# A wanted elastic constant C11 among crystals of space group R-3m: search notes

I go through 14 crystals of space group R-3m one by one, calculating the elastic constant C11 with PBE in SIESTA, until one is within 10.0 GPa of 78.7 GPa.

The mean nearest-neighbour distance of every candidate is known from earlier calculations. I list them here.

| candidate | mean nearest-neighbour distance (Å) |
|---|---|
| NiW | 2.680 |
| InCuO2 | 1.951 |
| CdSnS2 | 2.819 |
| ZnGeN2 | 2.114 |
| ScAuF4 | 2.179 |
| BaHgSe2 | 2.697 |
| BaHgS2 | 2.559 |
| KYF4 | 2.322 |
| BaHgO2 | 2.173 |
| Li6LaSc | 2.900 |
| ScAgF4 | 2.170 |
| NaInSe2 | 2.880 |
| Zn2AsBr | 2.667 |
| GeSnN2 | 2.257 |

In earlier results for crystals of space group R-3m, mean nearest-neighbour distances and elastic constants C11 mostly move in opposite directions, a larger mean nearest-neighbour distance with a lower elastic constant C11. That guides which candidate I try.

1. I start with ZnGeN2: 399.3 GPa.
2. Since the value is too high, I pick Li6LaSc, whose mean nearest-neighbour distance is larger at 2.900 Å. Result: 26.6 GPa.
3. Linear estimate: a mean nearest-neighbour distance of about 2.790 Å. Among the remaining crystals CdSnS2 comes closest at 2.819 Å. It gives 99.9 GPa.
4. Taking the last two results as a straight line, the target lies at a mean nearest-neighbour distance near 2.842 Å, so I calculate NaInSe2 (2.880 Å) next: 81.5 GPa.

This is the crystal I was looking for, and the search ends after four runs.